At what strain along [100] under uniaxial stress does Sr2HfTiO6 (Amm2) reach an effective electron mass of 2.318 mₑ, to within 0.009 mₑ? To find out, we run PBEsol calculations in VASP at several settings. The settings available for a run are -1.2, 0, +1.2 and +2.4 %, and nothing in between.

We start at +1.2 % and get 2.167 mₑ.

We are below the target, but one run does not give us a slope. At -1.2 %, the next run gives 2.313 mₑ.

The result falls within the tolerance, which completes the search.